Among 13 crystals that contain gallium, one with a minimum direct gap of 5.8 eV within 0.2 eV is sought. The calculations use r2SCAN0 in VASP, one candidate at a time. All structures come from an earlier relaxation with r2SCAN. For all candidates the mean atomic mass is known in advance, as the table shows.

```
candidate   structure  mean atomic mass (u)
GaIn4As5          I-4                    90
Al2GaInSb4      P-4m2                    91
Ga5Sb2As2P        R3m                    77
GaSbTeS2         Imm2                    77
GaBPN          Pmc2_1                    31
Ga5InN6          P3m1                    46
Al3GaO6           R-3                    25
Ga4SbAs2P       P-42m                    73
VGaO4            Cmcm                    31
InGaZnO4          R3m                    45
BaHfGa2O6      P4/mmm                    55
GaIn4N5           I-4                    60
AlGaBN3          P3m1                    25
```

Guiding the choice is a rule from earlier results for crystals that contain gallium: as mean atomic mass rises, minimum direct gap mostly falls.

For the first candidate, InGaZnO4, the minimum direct gap comes out at 4.0 eV. Since the result is too low, AlGaBN3 is chosen next for its lower mean atomic mass of 25 u, and it gives 5.8 eV. Being within the tolerance, this crystal concludes the search.